## Searching crystals of space group P-6m2 that contain copper for a wanted bulk modulus

In this part we want to find which of 14 crystals of space group P-6m2 that contain copper has a bulk modulus of 179 GPa, within 4 GPa. The bulk modulus is calculated for one candidate at a time with PBEsol in VASP 6.6.1. For each candidate, the volume per atom is known from previous calculations:

```
candidate,volume per atom (Å³)
Al2InCuO4,10.8
Sr2NiCuAs2,21.4
Sr2NiCuSb2,25.0
NiCu3,11.1
Sc2CuAgO4,13.1
BaCuAs,24.1
ScCu2IN2,14.1
Al2CuIr,13.8
Al2NiCu,12.7
Cu2SnBi,19.7
CuAgBi2O4,17.6
Sr2NiCuP2,19.8
MgCuSe2,21.7
Cu2SnSb,18.6
```

To pick candidates, we used a trend from earlier results for crystals of space group P-6m2 that contain copper. There, a larger volume per atom mostly comes with a lower bulk modulus. The first candidate is ScCu2IN2, and its bulk modulus comes out as 111 GPa. Since this is too low, the next candidate should have a smaller volume per atom. We chose NiCu3 (11.1 Å³) and got 181 GPa. This matches 179 GPa within the tolerance, so the search is over.